**Selection of a crystal with a target electron affinity from films that contain silver**

Among 11 films that contain silver, a crystal is sought whose electron affinity equals 4.044 eV to within 0.060 eV. Candidates are calculated one after the other with LDA in GPAW. The following table lists the band gap of the candidates, taken from earlier calculations.

```
candidate        crystal structure                     film  band gap (eV)
RbAgF2(001)                      –  11 Å, Ag at the surface            1.6
Ag6SO2(111)                      –    8 Å, S at the surface            1.0
Ag3AuS2(0001)                  R32                    5.5 Å            0.3
AlAgTe2(110)                 I-42d                   13.2 Å            1.4
Ag6SeO2(111)                     –   8 Å, Se at the surface            1.0
Ag2HgSiTe4(100)              I-42m                   12.4 Å            0.9
Cu3AgO2(110)                  Cmce                    8.7 Å            0.2
BeGaAgS3(100)                  P-1                    9.7 Å            0.6
KNa2AgH4(110)                    –  10 Å, Ag at the surface            1.0
InAgAsI(11-20)                 R3m                    4.3 Å            1.7
NaAg2SbS4(100)               I-42m                   15.2 Å            0.8
```

For films that contain silver, earlier results indicate that the electron affinity is mostly smaller where the band gap is larger. The choice of the next candidate follows this. Starting with Cu3AgO2(110), the calculation gives an electron affinity of 5.603 eV. With the value too high, RbAgF2(001) is chosen next for its larger band gap of 1.6 eV. Its result is 5.130 eV. Since the value is too high, a candidate with a larger band gap follows, namely InAgAsI(11-20) with 1.7 eV. The calculation gives 3.760 eV. The search ends here without a match. Taken together with the guiding rule, the results so far place the band gap of the wanted crystal between 1.6 eV and 1.7 eV, yet none of the untried candidates falls in this interval. The closest result, obtained after three runs, was that of InAgAsI(11-20), at 3.760 eV.